### Search among films with (100) faces that contain phosphorus for a given work function

The 9 films with (100) faces that contain phosphorus considered here are calculated one at a time with r2SCAN in VASP 6.6.1, until one gives a work function of 4.9 eV within 0.1 eV. The table below lists the mean nearest-neighbour distance for each candidate, taken from earlier calculations.

| candidate | crystal structure | film | mean nearest-neighbour distance (Å) |
|---|---|---|---|
| SrPd2P2(100) | I4/mmm | 6.3 Å | 2.479 |
| CoP(100) | Pnma | 10.0 Å | 2.172 |
| PdP2(100) | C2/c | 8.8 Å | 2.234 |
| B3P2N(100) | Imm2 | 4.5 Å | 1.657 |
| GaRu2P(100) | P2_1 | 14.1 Å | 2.328 |
| CrP2(100) | C2/m | 10.6 Å | 2.303 |
| K2PbPCl(100) | Cmmm | 6.5 Å | 2.983 |
| KNi2Sb2P2(100) | Immm | 12.6 Å | 2.424 |
| SrSnP(100) | P4/nmm | 8.6 Å | 2.631 |

Earlier results for films with (100) faces that contain phosphorus show that those with a larger mean nearest-neighbour distance mostly have a smaller work function. This guides the choice of candidate. The first calculation, for GaRu2P(100), yields 4.6 eV. The result falls short of the target. The next candidate is therefore PdP2(100), whose mean nearest-neighbour distance is smaller at 2.234 Å, and it yields 5.2 eV. From the last two results, a linear estimate suggests a mean nearest-neighbour distance of about 2.281 Å. The remaining candidate nearest to this is CrP2(100) (2.303 Å), giving 4.7 eV. The search ended without a match. On the results so far and the rule that guided the search, the wanted crystal should have a mean nearest-neighbour distance between 2.234 Å and 2.303 Å, but none of the untried candidates falls within that range. The closest result was that of CrP2(100), at 4.7 eV.